Finding the strain along [001] under uniaxial stress that gives ZnO (rock salt) the wanted uniaxial stress

Calculations with the unnamed plane-wave code at the r2SCAN level are employed to determine the strain along [001] under uniaxial stress at which the uniaxial stress of ZnO (rock salt) equals -2.4 GPa within 0.2 GPa. Calculations are available only at -1.5, -0.75, +0.75 and +1.5 %, so the answer has to be drawn from these settings.

The first run, at +0.75 %, gives 1.0 GPa. The result so far was too high, and since more stretching needs more tensile stress, the next run used -1.5 %, which gave -2.3 GPa. This lies within the tolerance, and the search ended there.